We want the share of Mg replaced by Zn at which MgSiN2 (Pna2_1) has a volume per atom of 10.641 Å³, give or take 0.020 Å³. I used PBE in Quantum ESPRESSO to find it. At the moment the only settings I can compute are 0, 25, 50, 75 and 100 %.

At 0 %, the first result is 10.858 Å³. Since the first run already used a setting at the end of the range, there was nowhere to go but back. Its value had been too high. I moved to 50 %. That run gives 10.703 Å³. A straight line through the last two runs reaches the target at about 70 %. The nearest available setting is 75 %, which gives 10.634 Å³. This is close enough to 10.641 Å³. The search ends after three runs.

This table gives each run in the order I made it.

```
share replaced (%)  volume per atom (Å³)
0                                 10.858
50                                10.703
75                                10.634
```